**A search among crystals of space group Pm-3m for a given volume per atom**

The task is to find, among 15 crystals of space group Pm-3m, a crystal with a volume per atom of 12.5 Å³, within 0.9 Å³. Candidates are calculated one at a time with WC in GPAW.

The mean atomic mass of each candidate is already known and is listed below.

```
candidate  mean atomic mass (u)
LaGa6                     79.61
Li3BrO                    23.34
GaCo3N                    52.11
Pb4SeS3                  125.49
Sr3PbO                    97.21
Sc3InN                    52.74
LaAl6                     42.97
LaB6                      29.11
AlCo3C                    43.16
GaCd3N                    84.19
K3BrO                     42.64
Te                       127.60
Sn                       118.71
Lu3InN                   130.75
Bi                       208.98
```

Earlier results for crystals of space group Pm-3m show that a higher mean atomic mass mostly comes with a larger volume per atom. This trend guides the choice of candidates.

The calculation for Te, chosen first, gives a volume per atom of 31.2 Å³. Too high. Moving to a lower mean atomic mass, the next candidate is Li3BrO (23.34 u), with a result of 12.6 Å³. The search ends here, since this crystal meets the target within the tolerance.